The question is at which biaxial strain in the (10-10) plane the volume per atom of YCuTe2 (P3m1) reaches 27.144 Å³, within 0.080 Å³. It is answered by calculations with PBEsol in GPAW. At settings other than -1.2, 0, +1.2 and +2.4 %, no runs could be done.

At 0 %, the first calculation yields 26.976 Å³.
It is known that stretching a crystal usually gives it more volume. With the current value too low, the search therefore moves to +1.2 %, where the result is 27.352 Å³.
Between the adjacent settings 0 % and +1.2 % the result passes the target of 27.144 Å³ without either value lying within the tolerance. The nearest result is that of 0 %, 26.976 Å³. Interpolating linearly, the target would be reached at about +0.5 %.